For TiPd3 (Cu3Au type), we search for the strain along [001] under uniaxial stress that gives a basal-plane Drude plasma energy of 2.574 eV, within 0.005 eV. Each run uses PBEsol in VASP. We pick the answer from -1.6, -0.8, +0.8 and +1.6 %, because those are the only settings we can run.

Our first run uses +0.8 % and returns 2.599 eV. The value is too high. With only one run we cannot tell the direction, so a second run at -0.8 % follows and gives 2.634 eV. From the last two runs, a linear estimate gives about +1.94 %. The nearest setting we can use is +1.6 %, and it gives 2.575 eV. That is close enough to the target of 2.574 eV, and the search ends.